Finding a crystal with a given maximum zone-centre phonon frequency without LO shift among crystals that contain indium

It was to be found which of 15 crystals that contain indium reaches a maximum zone-centre phonon frequency without LO shift of 257.92 cm⁻¹, within 20.00 cm⁻¹. For this, the candidates were calculated one at a time with SevenNet-l3i5, using SevenNet 0.13.0. For each candidate the bulk modulus was known beforehand from earlier calculations, as shown in the following table.

| candidate | structure | bulk modulus (GPa) |
|---|---|---|
| ScInCdO4 | R3m | 131.56 |
| Sc5InN6 | Cmmm | 196.74 |
| ScInO3 | R32 | 163.26 |
| InAs | wurtzite | 49.94 |
| GaInCu2O4 | P-3m1 | 140.33 |
| Ga6InSb5P2 | R3m | 42.76 |
| Al2InSb2As | P3m1 | 49.55 |
| AlGa3In2Sb6 | Cm | 33.18 |
| Ga3In2P5 | R3m | 60.54 |
| InCoAu | P6_3/mmc | 128.57 |
| YSc2InN4 | I4/mmm | 175.65 |
| InCu2Ag | Pm | 99.01 |
| In3AgP2Te2 | P-4m2 | 43.11 |
| InCoAu2Bi | P3m1 | 36.78 |
| LuGa2InO6 | Cm | 114.68 |

The candidates were chosen with the help of earlier results for crystals that contain indium, in which a higher bulk modulus mostly goes together with a higher maximum zone-centre phonon frequency without LO shift. A value of 560.36 cm⁻¹ was obtained for ScInCdO4, the first candidate. Too high a result was obtained, and the next candidate, Ga6InSb5P2, was picked for its lower bulk modulus of 42.76 GPa. Its result is 330.58 cm⁻¹. To bring the result down, AlGa3In2Sb6 was taken next, as its bulk modulus of 33.18 GPa is lower. It gave 267.58 cm⁻¹. The tolerance is met, so this is the crystal that was being looked for.